### Matching a desired elastic constant C11 within a set of crystals that contain titanium

To find a crystal among 13 crystals that contain titanium whose elastic constant C11 is 150 GPa, within 10 GPa, we run PET-OMat-S calculations in UPET for one candidate at a time. The table below lists the formation energy of each candidate, taken from earlier calculations.

```
candidate	formation energy (eV/atom)
Ti2VSi5Ge (I4mm)	-0.329
TiAlNi2 (Heusler)	-0.627
TiWPS (P-6m2)	-0.543
TiNiSi (P-62m)	-0.791
TiNb3C2N2 (P-6m2)	-0.908
TiTaIrMo (F-43m)	-0.575
Ti3Cu2Mo (P4/mmm)	-0.103
TiMoN (P3m1)	-0.898
Ti3Cu2Mo (P-3m1)	-0.096
TiAgRuW (P4mm)	0.029
Ti3Pt3SiGe2 (P3m1)	-0.899
HfTi3Nb2N6 (P4/mmm)	-1.488
Ti2MoSiC2 (P-6m2)	-0.674
```

For crystals that contain titanium, a higher formation energy mostly goes with a lower elastic constant C11, as earlier results show. We use this to choose among the candidates.

We begin with HfTi3Nb2N6, which gives 454 GPa. Since the result is too high, we move to Ti2VSi5Ge, whose formation energy of -0.329 eV/atom is higher. Its result is 142 GPa. This crystal is the one we were looking for, found after two runs.